Tuning the density of GaAs (zinc blende) through the biaxial strain in the (001) plane

Using PBEsol in Quantum ESPRESSO, we search for the biaxial strain in the (001) plane at which the density of GaAs (zinc blende) equals 5.47 g/cm³ to within 0.01 g/cm³. In answering this, we are restricted to the settings at which a run can be made, namely -4.5, -3, -1.5 and 0 %.

We begin at 0 %, where the calculation yields 5.29 g/cm³. To correct a value that is too low, we use the fact that stretching a crystal usually lowers its density. It points to -1.5 % as the next setting, for which we find 5.38 g/cm³. The straight line through the two most recent runs crosses the target at about -3.0 %. Taking the closest available setting, -3 %, we find 5.47 g/cm³. The result therefore lies close enough to the target of 5.47 g/cm³, and we stop after three runs.